The question considered here is which of 9 films with (110) faces reaches an ionisation energy of 5.025 eV to within 0.060 eV. Calculations in Quantum ESPRESSO 7.5 with PBEsol address it, candidate by candidate. The band gap of each candidate is known from earlier calculations and is listed in the following table.

| candidate | crystal structure | film | band gap (eV) |
|---|---|---|---|
| SrF2(110) | fluorite | 12.2 Å | 5.61 |
| AlCuSe2(110) | I-42d | 3.9 Å | 2.45 |
| ZrGeTe4(110) | Cmc2_1 | 3.8 Å | 1.08 |
| Ba2LiReO6(110) | Fm-3m | 8.6 Å | 1.66 |
| Cs2PdF6(110) | Fm-3m | 9.5 Å | 2.03 |
| CsCl(110) | rock salt | 14.6 Å | 4.34 |
| SiN2(110) | Pa-3 | 7.9 Å | 0.33 |
| AlP(110) | – | 10 Å, P at the surface | 0.91 |
| Ge(110) | diamond | 8.0 Å, H-capped | 0.88 |

The choice of candidates draws on earlier results for films with (110) faces, which indicate that a larger band gap mostly goes together with a higher ionisation energy.

1. Starting with AlCuSe2(110), the calculated ionisation energy is 5.842 eV.
2. Since the result exceeds the target, the next candidate is chosen with a smaller band gap. This is Ge(110), with a band gap of 0.88 eV, and its calculation yields 4.420 eV.
3. Linear estimation from the two latest results indicates a band gap of about 1.55 eV. Of those remaining, Ba2LiReO6(110) (1.66 eV) is the nearest, and it gives 5.654 eV.
4. The straight line defined by the last two results reaches the target at a band gap of approximately 1.26 eV. The next calculation is therefore made for ZrGeTe4(110), whose band gap of 1.08 eV is closest, and gives 5.042 eV.

As this value is within the tolerance of the target, the search is concluded, and this crystal is the one sought.